### Matching a required substitution energy within a set of lead-doped crystals

One candidate at a time, PET-OMat-S+D3(BJ) calculations in UPET give the substitution energy of 11 lead-doped crystals, until one reaches 3.8 eV within 0.1 eV. For each candidate, the change in volume per atom is already known from earlier calculations:

| candidate | crystal structure | defect | change in volume (%) |
|---|---|---|---|
| LiZnP | half-Heusler | Pb-doped, cell of 48 atoms | 4.365 |
| Al5B2As5P2 | R3m | Pb-doped, cell of 42 atoms | 1.534 |
| GaAl3N4 | P-43m | Pb-doped, cell of 32 atoms | 3.234 |
| InSe | P-6m2 | Pb-doped, cell of 32 atoms | 0.878 |
| Ga3InSe4 | P3m1 | Pb-doped, cell of 32 atoms | 1.964 |
| Na3CaYSe4 | P-43m | Pb-doped, cell of 36 atoms | 2.864 |
| ScInSi2O7 | C2 | Pb-doped, cell of 44 atoms | 1.625 |
| Ba3HfTi2O9 | Pmm2 | Pb-doped, cell of 30 atoms | -0.351 |
| GaInSbP | Pm | Pb-doped, cell of 32 atoms | 1.022 |
| AlInP2 | Cm | Pb-doped, cell of 32 atoms | 2.158 |
| Al2GaInP4 | Pm | Pb-doped, cell of 32 atoms | 0.528 |

The choice of candidate follows a trend from earlier results for lead-doped crystals: where the change in volume per atom is larger, the substitution energy is mostly higher as well.

Calculation of Pb-doped ScInSi2O7 comes first and gives 2.0 eV. The result is too low, so the next candidate has a larger change in volume per atom: Pb-doped GaAl3N4, with 3.234 %. It gives 5.8 eV. The last two results define a straight line that meets the target at a change in volume per atom of about 2.387 %. The nearest remaining candidate, Pb-doped AlInP2 at 2.158 %, yields 2.2 eV. Drawing a straight line through the last two results places the target near a change in volume per atom of 2.636 %. Next is Pb-doped Na3CaYSe4 (2.864 %), which gives 3.8 eV. That is within the tolerance, which ends the search with this crystal.